## Matching a target mean nearest-neighbour distance within crystals of space group R3m that contain nitrogen

The aim is to find, among 12 crystals of space group R3m that contain nitrogen, a crystal whose mean nearest-neighbour distance is within 0.03 Å of 1.86 Å. Each candidate is calculated in turn with PET-OMAD-S in UPET 0.3.1. The table gives the known mean atomic mass of each candidate.

| candidate | mean atomic mass (u) |
|---|---|
| Al2B3N5 | 16 |
| Hf2Ti2CN3 | 63 |
| YSc4In2N7 | 43 |
| Si4GeCN8 | 22 |
| Ge2SiN4 | 33 |
| BSbN2 | 40 |
| ScTiCN | 30 |
| Y2ScInN4 | 49 |
| In8As4PN3 | 81 |
| Y2ScGaN4 | 44 |
| B5P3N2 | 17 |
| YSc2GaN4 | 38 |

Since earlier results for crystals of space group R3m that contain nitrogen show that a higher mean atomic mass mostly goes with a larger mean nearest-neighbour distance, the choice follows this trend. First, YSc2GaN4 is calculated, giving 2.23 Å. A lower mean atomic mass should lower the result, so Al2B3N5 (16 u) is calculated next, giving 1.62 Å. A linear estimate from the last two results places the target at a mean atomic mass of about 25 u. The closest remaining candidate is Si4GeCN8, at 22 u, which gives 1.68 Å. The value falls short of the target, so Ge2SiN4, with a higher mean atomic mass of 33 u, comes next and gives 1.87 Å. The search therefore ends here, with this crystal as the one sought.